Which of 11 crystals that contain tantalum has a mean nearest-neighbour distance of 2.0271 Å, within 0.0200 Å? To find out, we run PBE calculations in GPAW 26.7.0, one candidate per run. Here is the mean atomic mass of each candidate, which is already known:

```
candidate           mean atomic mass (u)
TaNbP2 (Pmm2)                         84
TaV3C4 (P-6m2)                        48
TaW2Mo3C6 (P3m1)                      76
TiTaPb2O6 (P4/mmm)                    74
TaNbSe8 (P422)                        91
Ti2TaCo8W (P3m1)                      78
TaWSe8 (P422)                        100
TaSi (I-4m2)                         105
Ta3V2C5 (C2/m)                        70
TaNbMnMo3 (R3m)                      103
Ba2TiTaO6 (P4/mmm)                    60
```

Going by earlier results for crystals that contain tantalum, those whose mean atomic mass is higher mostly have a mean nearest-neighbour distance that is larger. That steers the next pick. The first candidate is Ta3V2C5, and it gives 2.1465 Å. That is too high, so a crystal with a lower mean atomic mass comes next: Ba2TiTaO6, with a mean atomic mass of 60 u. It gives 2.1890 Å. So Ba2TiTaO6 is a step the wrong way, which tells us there's more to this than the mean atomic mass. With the value too high, the next candidate is TaV3C4, with a lower mean atomic mass (48 u). It yields 2.0265 Å. Here we have it: this crystal is the one we wanted.